# Search for a target net spin moment per atom among crystals that contain iron

The search seeks, among 12 crystals that contain iron, one with a net spin moment per atom of 0.772 μB to within 0.070 μB, calculating each candidate in turn with PBE in VASP.

Earlier calculations provide the mean nearest-neighbour distance for every candidate, as shown below.

| candidate | mean nearest-neighbour distance (Å) |
|---|---|
| GdFePt (Imma) | 2.75 |
| LaFe2BiO6 (R3) | 2.05 |
| FeCuC2O6 (R-3) | 1.47 |
| La3Al2FeO9 (P4/mmm) | 2.06 |
| LaTiFe2O6 (P3m1) | 2.10 |
| AlFe2Mo (Heusler) | 2.53 |
| Fe2CoPd (P2/m) | 2.61 |
| FeNiN (P4/mmm) | 1.90 |
| Fe7Ge4 (P-6m2) | 2.39 |
| FePtB (Cm) | 2.07 |
| CaFeCO2 (P4/mmm) | 2.05 |
| FeNi2Pt (C2/m) | 2.56 |

In earlier results for crystals that contain iron, those with a larger mean nearest-neighbour distance mostly showed a larger net spin moment per atom. Candidates are chosen with this in mind. The first candidate, La3Al2FeO9, gives a net spin moment per atom of 0.155 μB. Since the value is too low, Fe7Ge4 follows, with its larger mean nearest-neighbour distance of 2.39 Å. The result is 1.177 μB. The value is too high. LaTiFe2O6 is calculated next, because its mean nearest-neighbour distance of 2.10 Å is smaller. The result is 0.900 μB. To lower the result, FePtB, with a smaller mean nearest-neighbour distance of 2.07 Å, is calculated next: 0.777 μB. The search ends here, as this crystal fulfils the requirement.